The task is to find which of 11 crystals that contain manganese has a formation energy of -1.7749 eV/atom, within 0.0900 eV/atom. The formation energy is calculated for one candidate at a time, with PBEsol in VASP 6.6.1. The following table gives the mean nearest-neighbour distance of every candidate, as found in earlier calculations.

| candidate | structure | mean nearest-neighbour distance (Å) |
|---|---|---|
| MnCd3As2I2 | P3m1 | 2.6114 |
| MgMnTe2 | P3m1 | 2.7295 |
| Mn2SeSO8 | Amm2 | 1.6558 |
| TiMn6Al3As3 | P-6m2 | 2.5047 |
| KLiMn3O6 | C2 | 1.9774 |
| Rb2MnF4 | I4/mmm | 2.2899 |
| MnFe2PtGe2 | P3m1 | 2.4112 |
| VMnAs2Br2 | Pm | 2.4381 |
| MnMoS3 | P2_1/m | 2.2855 |
| BaSrMn2O6 | P-6m2 | 2.0737 |
| MnO2 | P4_2/mnm | 1.8670 |

Since earlier results for crystals that contain manganese show that a larger mean nearest-neighbour distance mostly comes with a higher formation energy, we choose the next candidate with this in mind.

The first candidate is MgMnTe2, whose formation energy comes out at -0.3444 eV/atom.

Since the result is above the target, we turn to a crystal with a smaller mean nearest-neighbour distance, namely MnMoS3 (2.2855 Å). It gives -0.7531 eV/atom.

That is too high, so the next candidate should have a smaller mean nearest-neighbour distance: KLiMn3O6, with 1.9774 Å, which gives -1.7525 eV/atom.

This crystal satisfies the target of -1.7749 eV/atom, which ends the search.